**Zn2SeS (P3m1): reaching a target volume per atom by varying the biaxial strain in the (0001) plane**

Our aim is a volume per atom of 21.39 Å³ for Zn2SeS (P3m1), within 0.03 Å³, by choosing the biaxial strain in the (0001) plane. We find the right setting through r2SCAN calculations done with the unnamed plane-wave code. Calculations can be run only at the settings -0.5, 0, +0.5 and +1 %.

We begin at 0 %, which gives 21.14 Å³. We know that stretching a crystal usually gives it more volume. With the current value too low, this points to +0.5 % as the next setting, and the run there gives 21.29 Å³.

Fitting a straight line to the last two points, we expect the target at roughly +0.83 %. The closest available choice, +1 %, yields 21.44 Å³. No available setting meets the target of 21.39 Å³. It lies between the results for the neighbouring settings +0.5 % and +1 %, yet both miss it by more than the tolerance. The best we can offer is +1 %, which gives 21.44 Å³, and a linear interpolation puts the target at roughly +0.83 %.